Using r2SCAN in VASP, I looked for the biaxial strain in the (0001) plane that brings the density of K3P (P6_3/mmc) to 1.69 g/cm³, to within 0.01 g/cm³. I should say that runs are possible at 0, +1.2, +2.4 and +3.6 % and at nothing in between.

I started at 0 %, which gave 1.76 g/cm³. Up to now the value is too high. It is known that stretching a crystal usually lowers its density. Following that, the search moves on to +1.2 %, where the result is 1.72 g/cm³. Drawing a straight line through the last two results puts the target at roughly +2.1 %. The closest setting I could use was +2.4 %, and it gave 1.69 g/cm³. This result is close enough to 1.69 g/cm³, so no further runs are needed. The search took three runs in total.